I want the strain along [100] under uniaxial stress at which HfGeSe4 (I4_1/a) has a density of 7.084 g/cm³, to within 0.004 g/cm³. The runs are PBEsol calculations in VASP. Runs are possible at -1.2, 0, +1.2 and +2.4 % only, so I have to work with those points.

Starting point: 0 %, giving 7.054 g/cm³. Stretching a crystal usually lowers its density. With the current value too low, that points me to −1.2 %, and the run there gives 7.083 g/cm³. The result matches the target of 7.084 g/cm³ closely enough, so I end the search.